We have 11 crystals of space group I4/mcm that contain oxygen and want one with a mean nearest-neighbour distance of 1.926 Å, give or take 0.010 Å. The mean nearest-neighbour distance is calculated with PET-OMat-S, using UPET, for one crystal at a time.

The table below lists the mean atomic mass of each candidate, which is already known.

| candidate | mean atomic mass (u) |
|---|---|
| PbZrO3 | 69 |
| SrHfO3 | 63 |
| MgMnO3 | 25 |
| ScGaO3 | 33 |
| ScAlO3 | 24 |
| BaZrO3 | 55 |
| SrTaNO2 | 63 |
| ScInO3 | 42 |
| CaTiO3 | 27 |
| MnZnO3 | 34 |
| SrMnO3 | 38 |

We can use what is known about crystals of space group I4/mcm that contain oxygen. In earlier results, those with a higher mean atomic mass mostly had a larger mean nearest-neighbour distance, and we choose the next candidate accordingly.

1. We begin with BaZrO3, which gives 2.291 Å.
2. The result is above the target, so the next candidate should have a lower mean atomic mass. We take ScAlO3, whose mean atomic mass is 24 u, and get 1.924 Å.

This crystal meets the target of 1.926 Å within the tolerance, so it is the one we were looking for. The search took two runs.